# Finding the right biaxial strain in the (001) plane for a target phonon-limited hole mobility at 300 K in the strained plane in GaSb (zinc blende)

For GaSb (zinc blende), I searched for the biaxial strain in the (001) plane that sets its phonon-limited hole mobility at 300 K in the strained plane to 5842 cm²/(V s), within 400 cm²/(V s), using PBEsol in Quantum ESPRESSO. Mobilities combine HSE06 bands (VASP) with GGA electron–phonon couplings (Quantum ESPRESSO). The settings available to me were limited to -3.6, -2.4, -1.2 and 0 %.

I started at 0 % and got 925 cm²/(V s).

Because I had started at an extreme setting and fallen short, there was only one direction left to go. I moved to -1.2 % and obtained 2357 cm²/(V s).

Drawing a straight line through the last two results, I expect the target near -4.1 %. I ran the closest available setting, -3.6 %, and got 7115 cm²/(V s).

A straight line through the last two runs reaches the target at about -3.0 %. The nearest setting available is -2.4 %, and it gives 5040 cm²/(V s).

The search finishes without a match. The target of 5842 cm²/(V s) falls between the results for the neighbouring settings -3.6 % and -2.4 %, yet both miss it by more than the tolerance. I would pick -2.4 %, at 5040 cm²/(V s), as the closest, and a straight line between the two results crosses the target at roughly -2.9 %.